**Searching crystals of space group P-3m1 for a target minimum direct gap**

There are 13 crystals of space group P-3m1 to choose from. We want a minimum direct gap of 1.269 eV, with a tolerance of 0.100 eV. CP2K computes one candidate at a time with LDA. Each candidate's formation energy was calculated before. The values are listed here.

```
candidate   formation energy (eV/atom)
GaInCu2O4                        -1.36
CdGe2I6                          -0.77
Sc2Ge2Se5                        -1.03
Sc2Se3                           -1.73
ScGaCu2O4                        -2.06
Y2O3                             -3.91
Y2S3                             -2.21
Y2Se3                            -1.81
Sc2InN3                          -1.58
AlInCu2O4                        -1.70
Ga2InN3                          -0.19
Ga3InCu4O8                       -1.43
Cs2ZrF6                          -3.64
```

The choice rests on earlier results for crystals of space group P-3m1. There, a higher formation energy mostly comes with a smaller minimum direct gap.

Ga2InN3 is calculated first. Its minimum direct gap is 1.167 eV.

Too low. The next candidate needs a lower formation energy. We take Sc2Ge2Se5, at -1.03 eV/atom. The result is 0.672 eV.

Sc2Ge2Se5 did not behave as expected. Its value moved away from the target. The formation energy alone does not decide the result. We continue. Since the result is too low, the next candidate should have a lower formation energy. We choose GaInCu2O4, with -1.36 eV/atom, and obtain 1.073 eV.

A linear estimate asks for a formation energy of about -1.52 eV/atom. Of the remaining crystals, Sc2InN3 is nearest, with -1.58 eV/atom. This gives 2.044 eV.

This is too high. So a crystal with a higher formation energy comes next. That is Ga3InCu4O8, with a formation energy of -1.43 eV/atom. It gives 1.209 eV.

That is the crystal we wanted. The search took five runs.